Our aim is a mean nearest-neighbour distance of 1.6461 Å for SiO2 (P3_121), within 0.0007 Å, by choosing the biaxial strain in the (0001) plane. We find the right setting through Tersoff calculations done with LAMMPS. For this question, results are available only for 0, +1.5, +3 and +4.5 %.

At 0 %, the first calculation yields 1.6373 Å. The result is too low. Physics helps with the next choice here: stretching a crystal usually moves its atoms apart. Following this, we move to +1.5 %, which gives 1.6406 Å. By a linear estimate through the last two runs, the target lies near +4.0 %. The run at +4.5 %, the nearest available setting, gives 1.6477 Å. With the target between the results at +1.5 % and +4.5 %, the next setting is +3 %, which lies between them. There the value is 1.6443 Å. No available setting meets the target of 1.6461 Å. It lies between the results for the neighbouring settings +3 % and +4.5 %, yet both miss it by more than the tolerance. The best we can offer is +4.5 %, which gives 1.6477 Å, and a linear interpolation puts the target at roughly +3.8 %.

Let us collect the runs from this section in one table, keeping the order in which they were done.

| strain (%) | mean nearest-neighbour distance (Å) |
|---|---|
| 0 | 1.6373 |
| 1.5 | 1.6406 |
| 4.5 | 1.6477 |
| 3 | 1.6443 |